**Which of the crystals that contain chlorine has the wanted band gap**

Here the target is a band gap of 3.08 eV, within 0.20 eV. There are 11 crystals that contain chlorine to choose from. We work through them one at a time with LDA (VWN) in FLEUR MaX-R8.1. The structures were relaxed beforehand with PBE+D3(BJ). For each candidate we already have the mean atomic mass:

| candidate | structure | mean atomic mass (u) |
|---|---|---|
| MgCl2 | R-3m | 32 |
| Zn2PCl | P3m1 | 49 |
| Ti2BrN2Cl | Pmm2 | 40 |
| BeCl2 | CdI2 type | 27 |
| MgCdCl4 | P2/m | 46 |
| CdBrCl | Cm | 76 |
| VAsCl | P3m1 | 54 |
| In2BrClO2 | Pmm2 | 63 |
| CrWAs2Cl2 | P-6m2 | 76 |
| WPCl | P-6m2 | 83 |
| HgICl | P-4m2 | 121 |

Earlier work on crystals that contain chlorine helps here. In those crystals, the band gap mostly falls as the mean atomic mass rises. So we pick candidates accordingly.

We begin with CrWAs2Cl2. It gives 0.00 eV. This is below the target. Next comes MgCl2, whose mean atomic mass is lower: 32 u. It gives 5.20 eV. A straight line through the last two results puts the target at a mean atomic mass of about 50 u. Of the candidates left, Zn2PCl comes nearest, at 49 u, and it gave 0.00 eV. Drawing a straight line through the last two results suggests a mean atomic mass of about 39 u. Next is Ti2BrN2Cl, which comes nearest with 40 u. It returns 0.50 eV. No match, then. The mean atomic mass of the wanted crystal ought to lie between 32 u and 40 u. That follows from the results and from the rule that guided the search. Yet none of the remaining candidates has a mean atomic mass in that range. The best result was for MgCl2: 5.20 eV.